# Determination of the strain along [100] under uniaxial stress at which In2SeS (Pm) attains a given band gap

For In2SeS (Pm), the band gap depends on the strain along [100] under uniaxial stress. The aim is to find the setting that gives 1.24 eV within a tolerance of 0.01 eV, and HSE06@PBE calculations in GPAW are used for this. The crystal structures had been relaxed with PBE+D3(BJ) before these calculations were made. The settings at which a calculation may be performed are restricted to -3, -2, -1 and 0 %.

At -2 %, the calculation yields 1.30 eV. The value exceeds the target, but one run does not show which way to go. A further run at 0 % is made, and 1.18 eV is obtained. If the last two points are joined by a straight line, the target is met at roughly -1.0 %. At -1 %, the nearest setting that can be used, the result is 1.24 eV. The required value, 1.24 eV, is reproduced within the tolerance, and the search is concluded.